This part searches for a value of the biaxial strain in the (001) plane that brings the volume per atom of CrCS (Pmn2_1) to 10.87 Å³. Results within 0.02 Å³ count as a match. The method is PBEsol, and the program is ABINIT 10.8.3. Results can be computed for -0.8, 0, +0.8 and +1.6 %, but not for any other setting.

A first run is made at 0 %. It gives 10.75 Å³. So far the result is too low. Since stretching a crystal usually gives it more volume, the next setting should be +1.6 %. The run with +1.6 % gives 11.00 Å³. A linear estimate from the last two runs puts the target near +0.77 %. The closest setting I can use is +0.8 %. The result there is 10.87 Å³. The result matches 10.87 Å³ within the tolerance. So the search stops after three runs.